### The strain along [100] under uniaxial stress at which VSeO (Cmmm) reaches a given density of states near the Fermi level

This part of the data set asks at which strain along [100] under uniaxial stress the density of states near the Fermi level of VSeO (Cmmm) reaches 0.51 states/eV per atom, within 0.01 states/eV per atom. The answer comes from calculations with PBEsol in Quantum ESPRESSO. The data set contains runs for -3.6, -2.4, -1.2 and 0 %, and for no other settings.

The search starts at −3.6 %, where the result is 0.65 states/eV per atom.
The first run used a setting at one end of the available range, and its value came out too high. Only settings on one side of it remain, so the next run uses −2.4 %. It gives 0.57 states/eV per atom.
From a straight line through the last two points, the target lies at about −1.5 %. The run at −1.2 %, which is closest to that, gives 0.51 states/eV per atom.
That lies close enough to the target of 0.51 states/eV per atom, so no further runs are needed.